## Biaxial strain in the (001) plane as a control parameter for the band gap of GaP (zinc blende)

The biaxial strain in the (001) plane at which the band gap of GaP (zinc blende) reaches 1.122 eV, within 0.020 eV, was determined from PBEsol+D3(BJ) calculations performed with Quantum ESPRESSO 7.5. The structures used here were obtained from a preceding relaxation with PBEsol. No runs are possible at settings other than -3, -2, -1 and 0 %.

A value of 1.457 eV resulted from the initial run at 0 %. The first run sat at the edge of the available settings and exceeded the target. The search therefore moved inward to −1 %, where the result was 1.347 eV. From a straight line through the two most recent points, the target is expected at about −3.0 %. The run at −3 %, the nearest available setting, yielded 1.118 eV. The deviation from the target of 1.122 eV is smaller than the tolerance, and the search was stopped at this point.